**Finding the biaxial strain in the (100) plane at which SnO2 (rutile) reaches a set strain normal to the plane**

Question: which biaxial strain in the (100) plane gives SnO2 (rutile) a strain normal to the plane of -2.15 %, within 0.40 %? It is answered by runs with PBEsol in the unnamed plane-wave code. Only the following settings are available: -3, -1.5, +1.5 and +3 %.

A first calculation at +3 % yields -3.90 %.

Known from physics: a crystal that is stretched in a plane usually gets thinner across it. With the current value too low, the search moves to -1.5 % and obtains 2.00 %.

A straight line through the last two runs reaches the target at about +1.7 %. The nearest available setting is +1.5 %, which gives -1.97 %.

The search therefore ends here, after three runs, with a result close enough to -2.15 %.

The table below collects every run from the steps above, in the order they were carried out.

```
strain (%),normal strain (%)
3,-3.90
-1.5,2.00
1.5,-1.97
```